### Finding the share of In replaced by Al at which InP (wurtzite) reaches a target volume per atom

The aim is to find the share of In replaced by Al at which InP (wurtzite) has a volume per atom of 22.2 Å³, to within 0.3 Å³. I use GFN1-xTB in tblite 0.8.0. I can run calculations only at the following settings: 0, 50, 83.3 and 100 %.

The first run, at 100 %, gives 21.5 Å³. My first run used the setting at one end of the range, and its result came out too low. That leaves only settings on one side, so I ran 50 % next, which gives 23.7 Å³.

A straight line through the last two runs reaches the target at about 84 %. The nearest available setting is 83.3 %, which gives 22.3 Å³. This run, at 83.3 % with 22.3 Å³, meets the target. I stop here after three runs.

Below are the runs described above, listed from first to last.

```
share replaced (%)  volume per atom (Å³)
100                                 21.5
50                                  23.7
83.3                                22.3
```